The mean nearest-neighbour distance of AlAs (zinc blende) depends on the pressure. We look for the setting that gives 2.422 Å, within 0.003 Å. Each run uses PBEsol in GPAW. Only a fixed set of settings is available: 0, 2, 4 and 6 GPa.

We start at 6 GPa. The result is 2.404 Å. Physics points the way here: pressure usually brings the atoms closer together. With the value too low, we pick 2 GPa. The result is 2.440 Å. We draw a straight line through the last two results. It hits the target near 4.0 GPa. We run at 4 GPa, the closest setting, and get 2.421 Å. This is close enough. We end the search here.